For Sc2GeTe2Se2 (I-4m2), at which biaxial strain in the (001) plane does the density come to 5.534 g/cm³ within 0.020 g/cm³? This is settled by LDA calculations in CP2K 2026.2. The set-up allows -1.6, -0.8, 0, +0.8 and +1.6 % only, so any answer has to come from one of these.

A first calculation at 0 % comes out at 5.467 g/cm³. -1.6 % was chosen next because stretching a crystal usually lowers its density and the last value was too low. It comes out at 5.624 g/cm³.

By a linear estimate the target sits at about -0.68 %, so the next run is at the nearest available setting, -0.8 %. Result: 5.545 g/cm³. That is near enough to 5.534 g/cm³. Search finished after three runs.